### Locating the biaxial strain in the (111) plane that yields the required minimum optical phonon frequency in SiC (zinc blende)

The aim is to find the biaxial strain in the (111) plane at which the minimum optical phonon frequency of SiC (zinc blende) reaches 780.24 cm⁻¹, to within 3.00 cm⁻¹. This is determined from calculations with PBE in VASP. Runs can be carried out at -2, -1, +1 and +2 %, and nowhere in between.

The initial calculation, at +2 %, returns 733.68 cm⁻¹. A value below the target from the first run, taken at an end of the range, leaves only one direction open. Next in that direction is +1 %, with a result of 754.45 cm⁻¹. A linear estimate from the last two runs puts the target at roughly −0.2 %. The closest setting available is −1 %, and it gives 781.86 cm⁻¹. The result is within the tolerance, and no further runs are needed.

Each calculation mentioned above appears in the following table, ordered as it was run.

| strain (%) | min. optical phonon at Γ (cm⁻¹) |
|---|---|
| 2 | 733.68 |
| 1 | 754.45 |
| −1 | 781.86 |